The aim of this series of runs is to find the biaxial strain in the (0001) plane at which the strain normal to the plane of Zr4Al3 (P6/mmm) reaches 2.656 %, within 0.300 %. Each run is a CHGNet 0.3.0 calculation in the chgnet package. The settings available for runs are -2.4, -1.2, +1.2 and +2.4 %, and each run uses exactly one of them.

A first calculation at −1.2 % returns 1.363 %. The result up to here was too low. Given that a crystal that is stretched in a plane usually gets thinner across it, the appropriate next setting was −2.4 %, and it gave 2.649 %. With this the search was complete, since the result is within the tolerance.